## The mean nearest-neighbour distance of TiCoSn (P6_3/mmc) as a function of biaxial strain in the (10-10) plane

Problem: determine the biaxial strain in the (10-10) plane that gives TiCoSn (P6_3/mmc) a mean nearest-neighbour distance of 2.6001 Å ± 0.0004 Å. Method: PET-OMAD-S, as run in UPET. Runs can be carried out at 0, +0.5, +1 and +1.5 %, and at no other setting.

The search starts at 0 %. The result there is 2.5915 Å. Result so far: too low. Physical basis for the next step: stretching a crystal usually moves its atoms apart. Next setting: +0.5 %, giving 2.5941 Å.

A straight line through the last two runs reaches the target at about +1.65 %. The nearest available setting is +1.5 %, which gives 2.5999 Å. This agrees with the target of 2.6001 Å to within the tolerance, which ends the search after three runs.